Which of 14 crystals of space group Fm-3m has a formation energy of -1.1799 eV/atom, within 0.1000 eV/atom? The formation energy was calculated with LAK in VASP, one candidate at a time.

Earlier calculations give the following values of mean nearest-neighbour distance for the candidates.

| candidate | mean nearest-neighbour distance (Å) |
|---|---|
| Rb2PtI6 | 3.019 |
| WMo3 | 2.771 |
| RbK2ScCl6 | 2.821 |
| Cs2TaNbO6 | 2.247 |
| Rh7Sn | 2.780 |
| Ba2ScTaO6 | 2.212 |
| Sr2ZrFeO6 | 2.097 |
| Cs2SiF6 | 2.027 |
| Y6Al2N | 2.611 |
| Na2TaNbO6 | 2.147 |
| BaSrTi2O6 | 2.164 |
| RbK2BiCl6 | 3.015 |
| Cs2AgSbI6 | 3.304 |
| Ba2TiSnO6 | 2.194 |

Earlier data on crystals of space group Fm-3m point the way here. Those with a larger mean nearest-neighbour distance mostly show a higher formation energy.

1. The first candidate is RbK2BiCl6, whose formation energy comes out at -1.7677 eV/atom.
2. Too low, so we looked for a larger mean nearest-neighbour distance. The choice is Cs2AgSbI6, whose mean nearest-neighbour distance is 3.304 Å, and the result is -1.1190 eV/atom.

This crystal is the one we were looking for, so the search stops here.